**Finding the pressure that gives AlInAsP (Pmm2) the wanted lattice parameter a**

The aim here is to find the pressure at which AlInAsP (Pmm2) has a lattice parameter a of 4.0774 Å, within 0.0020 Å. The calculations use PBE in VASP 6.6.1. Keep in mind that results exist only at 0, 0.5, 1 and 1.5 GPa.

A first calculation at 0 GPa comes out at 4.1075 Å. So far the result is too high. We know that pressure usually shortens the lattice parameters, so the search moves to 1 GPa. That run gives 4.0871 Å.

A linear estimate from the last two runs points to about 1.48 GPa. We use 1.5 GPa, the closest setting available, and get 4.0775 Å. This lands within the tolerance around the target of 4.0774 Å, so no further runs are needed.